At which biaxial strain in the (001) plane does the volume per atom of Ta2WMo2 (I4mm) reach 16.340 Å³, within 0.030 Å³? Calculations with PBEsol in VASP answer this. The available settings are limited to -1.5, -0.75, 0, +0.75 and +1.5 %.

At -1.5 % the result is 15.910 Å³. The current value is too low. It is known that stretching a crystal usually gives it more volume. The next setting is therefore -0.75 %, giving 16.052 Å³. A linear estimate through the last two results gives about +0.77 %. Nearest available is +0.75 %: 16.354 Å³. This is within the tolerance. The search is complete after three runs.